The volume per atom of AlN (zinc blende) was calculated with the unnamed plane-wave code at the r2SCAN level for several values of the share of Al replaced by Ga, until a value of 10.91 Å³ was reached within 0.05 Å³. Runs can be performed only at the settings 0, 25, 50, 75 and 100 %, and no intermediate values are accessible.

The first calculation, performed at 25 %, yielded 10.66 Å³. As the result fell short of the target and one run does not indicate the direction, a second calculation was performed at 50 %, yielding 10.89 Å³. This is within the tolerance, and the search was therefore ended.